## The volume per atom of GaP (zinc blende) as a function of biaxial strain in the (001) plane

At what biaxial strain in the (001) plane does GaP (zinc blende) attain a volume per atom of 20.75 Å³, to within 0.03 Å³? Calculations with PBE+rVV10L in VASP 6.6.1 are used to answer this. Within this study, a crystal can be evaluated at -1.5, -0.75, 0, +0.75 and +1.5 % only.

Starting at 0 %, one obtains 20.59 Å³. So far the value is too low. It is known that stretching a crystal usually gives it more volume. The search therefore moves to +0.75 %, and the result is 20.76 Å³. This value satisfies the tolerance, and the search therefore ends.